## Screening crystals of space group P4mm for a target mean nearest-neighbour distance

The question was which of 9 crystals of space group P4mm had a mean nearest-neighbour distance of 2.1005 Å, within 0.0200 Å. The mean nearest-neighbour distance was calculated for one candidate at a time with SevenNet-l3i5 in SevenNet. The table below gives the mean atomic mass of every candidate, which was known beforehand.

| candidate | mean atomic mass (u) |
|---|---|
| ScTaFeCo | 85 |
| ZrSnPb2O6 | 72 |
| Mn3CoNiPt | 80 |
| CoNiPtRu3 | 103 |
| AlGaCoPd | 66 |
| HfTiCuRu | 98 |
| Ga4NiCu4Ir | 78 |
| AlCoAgPt | 97 |
| Mg2ZnGeO4 | 31 |

Earlier results for crystals of space group P4mm showed that those with a higher mean atomic mass mostly had a larger mean nearest-neighbour distance, and this guided the choice of candidates. The first candidate was HfTiCuRu, whose mean nearest-neighbour distance came out as 2.6998 Å. The result was too high. A candidate with a lower mean atomic mass was therefore chosen, AlGaCoPd at 66 u, and it gave 2.5314 Å. To bring the value down, the search moved to a lower mean atomic mass: Mg2ZnGeO4, with 31 u, gave 2.0995 Å. This crystal met the target within the tolerance, which concluded the search after three runs.